We sought the strain along [001] under uniaxial stress at which the maximum zone-centre phonon frequency without LO shift of YAs (rock salt) reaches 119.8 cm⁻¹ within 2.0 cm⁻¹, using CHGNet 0.3.0 calculations in the chgnet package. Calculations are available only at the following settings: -2.25, -1.5, -0.75 and 0 %.

The first setting, −1.5 %, gives a value of 133.9 cm⁻¹. As the result lies above the target and a single run does not indicate which way to proceed, we tried 0 %, which gives 108.1 cm⁻¹. Drawing a straight line through the two most recent runs gives an estimate of about −0.68 %. The nearest setting available is −0.75 %, which yields 119.1 cm⁻¹. This lies within the tolerance of the target value, and the search therefore stops here.